For Al3GaO6 (R3), the strain along [0001] under uniaxial stress is sought at which the density equals 4.54 g/cm³, within 0.01 g/cm³. Calculations with PBE, carried out in VASP, provide the answer. The available settings are restricted to -3, -2, -1 and 0 %, and no intermediate values can be computed.

At 0 %, the starting point, the result is 4.51 g/cm³. At this stage the result is too low. It is known that stretching a crystal usually lowers its density, and the search therefore moves to -2 %, where the value is 4.57 g/cm³. A straight line through the last two runs reaches the target at about -1.0 %. The nearest available setting is -1 %, which gives 4.54 g/cm³. This result agrees with the target of 4.54 g/cm³ within the tolerance, and the search ends after three runs.